The aim here is to find the pressure at which Zn2CdHgS4 (P3m1) has a minimum direct gap of 1.731 eV, give or take 0.010 eV, using calculations with HSE06@PBE in GPAW 26.7.0. The structures used here come from an earlier relaxation with PBE, a different method from the one used for the values. Any answer has to come from a short list, since runs are available at 0, 2, 4, 6 and 8 GPa and nowhere in between.

Starting at 0 GPa, we obtain 1.585 eV. The search began at an extreme setting, and the result came out too low. That leaves settings on one side only. Trying 2 GPa next gives 1.662 eV.

Drawing a straight line through the two most recent results puts the target near 3.8 GPa. We run at 4 GPa, the closest setting on offer, and get 1.726 eV. The result is within the tolerance, so the search finishes after three runs.